Which of 14 crystals that contain magnesium had an isotopically pure lattice thermal conductivity at 300 K of 36.0 W/(m K), within 1.0 W/(m K)? To find out, we calculated the isotopically pure lattice thermal conductivity at 300 K of one candidate at a time, using r2SCAN in the unnamed plane-wave code. The table below lists the mean atomic mass of each candidate, which was already known before the search.

| candidate | structure | mean atomic mass (u) |
|---|---|---|
| MgZn2O3 | Cmc2_1 | 34 |
| MgZn5Se2S4 | P3m1 | 53 |
| MgCd2Te3 | Imm2 | 105 |
| Mg3Zn3Se2S4 | P3m1 | 46 |
| MgHgSe2 | I-42d | 96 |
| Mg4Te3Se | P-4m2 | 70 |
| MgZnCd2Te4 | Amm2 | 103 |
| MgZnO2 | Pmc2_1 | 30 |
| MgCdSe2 | I-42d | 74 |
| Mg2SnO4 | Pbam | 33 |
| Mg3ZnSn2O8 | R-3m | 36 |
| MgO | P4_2/mnm | 20 |
| Mg2CdSeS2 | Cmc2_1 | 51 |
| Mg2Zn2CdSe5 | I-4m2 | 69 |

Among crystals that contain magnesium, a higher mean atomic mass had mostly gone together with a lower isotopically pure lattice thermal conductivity at 300 K in earlier results. This pattern helped us decide which candidate to try.

1. We started with Mg2SnO4. Its isotopically pure lattice thermal conductivity at 300 K was 10.7 W/(m K).
2. This was too low, so next we chose a crystal with a lower mean atomic mass: MgO, whose mean atomic mass is 20 u. It gave 85.6 W/(m K).
3. From a linear estimate through the last two points, the target lay near a mean atomic mass of 29 u. The nearest candidate left was MgZnO2, with 30 u. Its result was 35.5 W/(m K).

Its result fell within the tolerance of the target, and we ended the search after three runs.